Which of these 12 films with (110) faces has an ionisation energy of 5.0 eV, within 0.1 eV? Each candidate is calculated in turn, with PBEsol in SIESTA 5.4.2.

Below is the mean nearest-neighbour distance for each candidate, taken from earlier calculations.

| candidate | crystal structure | film | mean nearest-neighbour distance (Å) |
|---|---|---|---|
| Ga2SbAs(110) | – | 9 Å, As at the surface | 2.549 |
| YNiBi(110) | half-Heusler | 9.0 Å | 2.648 |
| GaAgSe2(110) | I-42d | 8.6 Å | 2.449 |
| CsTlICl(110) | P4mm | 13.7 Å | 3.128 |
| Si4SO7(110) | – | 12 Å, S at the surface | 1.661 |
| CuCl(110) | zinc blende | 13.1 Å | 2.264 |
| MgTe2(110) | Pa-3 | 5.0 Å | 2.806 |
| CdPdO2(110) | Pmna | 3.5 Å | 1.998 |
| ScAlN2(110) | P4/mmm | 8.6 Å | 2.075 |
| ZnGeAs2(110) | I-42d | 8.1 Å | 2.434 |
| GaSb(110) | – | 9 Å, Sb at the surface | 2.663 |
| LaNiBi(110) | half-Heusler | 11.7 Å | 2.697 |

Earlier data on films with (110) faces help here. Those with a larger mean nearest-neighbour distance tend to have a lower ionisation energy. So the mean nearest-neighbour distance points to the next candidate.

The first candidate is CuCl(110). Its ionisation energy comes out at 5.3 eV. Since the result is too high, the next candidate has a larger mean nearest-neighbour distance. This is ZnGeAs2(110), with 2.434 Å. Its result: 5.0 eV. This is the crystal that was sought.